At which share of S replaced by Se does the lattice parameter a of AgGaS2 (I-42d) come to 5.8904 Å, within a tolerance of 0.0100 Å? This is established through calculations with PBEsol using VASP. Only the settings 0, 25, 75 and 100 % are accessible to calculation.

A first calculation is carried out at 0 % and returns 5.6501 Å. Because the initial run employed an extreme setting and its result fell short of the target, the search can continue in one direction only. The setting 75 % is taken next and yields 5.8486 Å. A linear estimate based on the last two results places the target near 91 %. The run is therefore made at 100 %, the closest available setting, and yields 5.9174 Å. Although the results for the adjacent settings 75 % and 100 % enclose the target of 5.8904 Å, both lie outside the tolerance. Of the two, 100 % gives the closer value, 5.9174 Å. On a linear interpolation the target would be reached at about 90 %.